At what strain along [0001] under uniaxial stress does the volume per atom of GaInP2 (P3m1) come to 23.129 Å³, give or take 0.005 Å³? This search answers the question with CHGNet 0.3.0 calculations run in the chgnet package. Runs are available at -1, 0, +1 and +2 % and at no other settings.

Starting at 0 %, we get a result of 23.111 Å³. The value obtained so far is too low. Since stretching a crystal usually gives it more volume, the next run uses +2 %, which gives 23.166 Å³. From the last two results, a linear estimate places the target at roughly +0.7 %. The run at +1 %, the nearest available setting, yields 23.132 Å³. The result is close enough to the target of 23.129 Å³, and no further runs are needed.

The table below lists every run described above, in the order in which it was made.

```
strain (%)  volume per atom (Å³)
0                         23.111
2                         23.166
1                         23.132
```